Crystals of four elements: selection by effective hole mass

Question: which of 14 crystals of four elements has an effective hole mass of 1.00 mₑ, within 0.05 mₑ? The effective hole mass is calculated with r2SCAN in VASP, one candidate at a time.

From earlier calculations, the candidates have the following band gaps:

| candidate | band gap (eV) |
|---|---|
| Al2CdSO3 (R-3m) | 2.2 |
| Mg3Zn2CdSe6 (P3m1) | 1.8 |
| Pb5Te2SeS2 (I4mm) | 0.8 |
| LaMnSbO (P4/nmm) | 0.7 |
| Zn2GaAgS4 (Ama2) | 0.8 |
| In3AgP2Se2 (P-4m2) | 0.4 |
| TiPbBi2O6 (Pmm2) | 1.8 |
| Al2GaIn3As6 (Pm) | 0.7 |
| Ga3In4AsP6 (Cm) | 1.2 |
| SrLi2Ta2O7 (I4/mmm) | 2.7 |
| KNaIn2Te4 (I422) | 1.2 |
| HfSi3PbO9 (P-6c2) | 4.1 |
| ScAg3Cl4F2 (I4/mmm) | 3.0 |
| ZrAl2PbO6 (R32) | 2.4 |

Earlier results for crystals of four elements show that those with a larger band gap mostly have a larger effective hole mass. This guides the choice.

First candidate: Ga3In4AsP6, with 0.18 mₑ. Since the value is too low, the next candidate has a larger band gap: SrLi2Ta2O7, with 2.7 eV. Result: 1.52 mₑ. Drawing a straight line through the last two results gives a band gap of about 2.1 eV. The closest remaining crystal is Al2CdSO3, at 2.2 eV, with 1.03 mₑ. The search is over: this is the crystal sought. Total: three runs.